The question is which of 9 crystals that contain magnesium has a band gap of 1.250 eV, within 0.100 eV. The band gap is calculated one candidate at a time with PBEsol in Quantum ESPRESSO 7.5. The geometries used here come from an earlier relaxation with PBE.

The known mean atomic mass of each candidate is given in the following table.

| candidate | structure | mean atomic mass (u) |
|---|---|---|
| MgZn3Se2S2 | P3m1 | 55.3 |
| MgSnSe2 | R-3m | 75.2 |
| MgCd3Se2S2 | P3m1 | 72.9 |
| BaMgC2O6 | R-3c | 28.2 |
| Mg3ZnO4 | R-3m | 25.3 |
| MgHg3Se2S2 | P3m1 | 106.0 |
| MgZnRh4O8 | F-43m | 45.0 |
| Mg2HfGeO6 | R3 | 39.6 |
| Mg3ZnO4 | Pm-3m | 25.3 |

Among crystals that contain magnesium, a higher mean atomic mass mostly goes with a smaller band gap. The search uses this rule to choose the next candidate. We start with Mg2HfGeO6. The calculation gives 3.725 eV. The result exceeds the target. So we choose MgSnSe2, whose mean atomic mass is higher at 75.2 u. Its result is 0.388 eV. A straight line through the last two results puts the target at a mean atomic mass of about 66.0 u. Of the crystals left, MgCd3Se2S2 comes nearest with 72.9 u, and it gives 0.853 eV. The result falls short of the target. So we choose MgZn3Se2S2, whose mean atomic mass is lower at 55.3 u. Its result is 1.473 eV. The search does not find the wanted crystal. Its mean atomic mass is expected between 55.3 u and 72.9 u, according to the results and the guiding rule. No untried candidate has a mean atomic mass in that interval. The best result so far belongs to MgZn3Se2S2, with 1.473 eV. This conclusion rests on four runs in total.